At what share of Al replaced by In does the density of Al2PN (R3m) reach 4.968 g/cm³, to within 0.100 g/cm³? We answer this with calculations using LDA in the unnamed code. The settings at which a run can be made are 0, 25, 62.5, 75 and 100 %, and none besides.

A first calculation at 0 % yields 2.809 g/cm³.

With the first run made at a limit of the range and its value too low, settings on only one side are left for consideration. 25 % is selected next. The result is 3.780 g/cm³.

From a linear estimate, about 56 % should hit the target. The closest available setting is 62.5 %, and its result is 4.925 g/cm³.

We are within the tolerance, so the search is complete.